**Selecting from crystals that contain calcium by band gap**

The search covers 8 crystals that contain calcium and looks for a band gap of 1.3 eV, allowing 0.1 eV. Candidates are calculated singly with PBEsol, using Quantum ESPRESSO.

The following table gives the formation energy of the candidates, taken from calculations made earlier.

| candidate | structure | formation energy (eV/atom) |
|---|---|---|
| Ca3PbO | Pm-3m | -1.643 |
| CaCo2As2 | I4/mmm | -0.611 |
| BaCa3S4 | Pm-3m | -2.093 |
| CaO | rock salt | -3.052 |
| SrCaAu4As4 | C2/m | -0.485 |
| SrCaNb2O6 | P4/mmm | -2.879 |
| Ca4SO3 | Pm-3m | -2.608 |
| Ca2TiPbO6 | Fm-3m | -2.352 |

In earlier results for crystals that contain calcium, crystals whose formation energy is higher mostly have a band gap that is smaller, which serves as a guide for the selection.

1. The search starts with CaO, and the calculation gives 3.6 eV.
2. Since the result lies above the target, a crystal with a higher formation energy is taken next: BaCa3S4, at -2.093 eV/atom, which gives 1.9 eV.
3. A straight line through the last two results puts the target at a formation energy of about -1.755 eV/atom. Of the remaining candidates, Ca3PbO comes closest with -1.643 eV/atom, and it gives 0.0 eV.

The search finishes without success after three runs. The computed values, read together with the selection rule, narrow the expected formation energy to the range from -2.093 eV/atom to -1.643 eV/atom, and no candidate that has not yet been run lies within it. The closest of the completed calculations was for BaCa3S4, which gave 1.9 eV.